# Which of the crystals of three elements has the wanted minimum direct gap

Question: which of 9 crystals of three elements has a minimum direct gap of 6.1 eV, within 0.1 eV? The minimum direct gap is calculated with HSE06@PBE in GPAW, one candidate at a time. Relaxation of the structures was done earlier with PBEsol, not with the method used here.

Each candidate's mean atomic mass is known beforehand and listed below.

```
candidate  structure  mean atomic mass (u)
NaBiS2          R-3m                    74
NaAgCl2       P4/mmm                    50
HfSiO4         P-3m1                    45
Hf3SiO8        P-4m2                    58
SnTeO4          Pnma                    52
GaAl3N4         P3m1                    26
NaYO2           R-3m                    36
Hf3Sn3N8        R-3m                    72
YAlN2           C2/m                    36
```

The choice is guided by earlier results for crystals of three elements: a higher mean atomic mass has mostly come with a smaller minimum direct gap.

The first candidate, Hf3SiO8, gives 3.5 eV. To go up, the next choice is NaYO2, whose mean atomic mass of 36 u is lower. It gives 6.1 eV. This crystal is the one the search was looking for.